The aim here is to identify, among 9 films with (11-20) faces that contain selenium, a crystal whose electron affinity equals 4.14 eV within 0.04 eV. Candidates are calculated one after another with PBEsol in VASP.

The band gap of each candidate is known from earlier calculations and is listed below.

```
candidate             crystal structure                    film  band gap (eV)
Ge3TeSeS(11-20)                    P3m1                   9.9 Å          0.543
ZnCdHgSe3(11-20)                   P3m1                  10.5 Å          0.962
Cd2SnTeSe2(11-20)                  P3m1                   8.4 Å          0.314
Mg4TeSeS2(11-20)                   P3m1                   6.3 Å          2.568
Zn5Si5Se2C5S3(11-20)                  –  8 Å, Se at the surface          0.795
Zn3Te2Se(11-20)                    P3m1                   8.4 Å          1.732
ZnHgSeS(11-20)                     P3m1                   4.1 Å          2.094
MgPbSe2(11-20)                     R-3m                   8.1 Å          1.579
Pb2SeS(11-20)                      P3m1                   5.0 Å          1.716
```

Previous results for films with (11-20) faces that contain selenium indicate that the electron affinity is mostly smaller where the band gap is larger. This relation informs the selection.

For Zn5Si5Se2C5S3(11-20), the first candidate, the calculation yields 3.97 eV.

This result is too low, so a crystal with a smaller band gap is taken next: Ge3TeSeS(11-20), with a band gap of 0.543 eV. It gives 4.14 eV.

With this value, the crystal meets the target of 4.14 eV and the search is complete after two runs.